Zn3Hg2Te3S2 (Cm): setting the mean nearest-neighbour distance by share of Zn replaced by Mg

Our goal here: a mean nearest-neighbour distance of 2.557 Å for Zn3Hg2Te3S2 (Cm), within 0.005 Å, by choosing the right share of Zn replaced by Mg. All runs are done with PBEsol in VASP. You can pick from 0, 33.3, 50, 83.3 and 100 %, and no other settings are possible for the runs.

Our starting point is 83.3 %, with a result of 2.622 Å.

The value is above the target, but from a single run we cannot tell the direction. A second run at 33.3 % gives 2.575 Å.

Drawing a straight line through the last two results, the target lies near 14 %. The nearest available setting, 0 %, gives 2.557 Å.

This is within the tolerance of the target, so the search stops here.